Finding the shear strain between [11-20] and [1-100] that gives Al10WMo (P312) a target mean nearest-neighbour distance

For Al10WMo (P312), I want the shear strain between [11-20] and [1-100] that puts the mean nearest-neighbour distance at 2.753 Å, within 0.001 Å. The runs use PBE in Quantum ESPRESSO. Only the settings 0, +2.25, +4.5 and +6.75 % can be calculated here.

Starting at +4.5 %, I get 2.748 Å. The value is too low. With only one run the direction is unknown, so I try +6.75 % next, which gives 2.739 Å. From a straight line through the last two points, the target should lie at about +3.3 %. The closest setting I can use is +2.25 %, and it gives 2.751 Å. Still short of the target, though on the right track, I continue to 0 % and obtain 2.753 Å. It meets the target of 2.753 Å within the tolerance, so I made no further runs.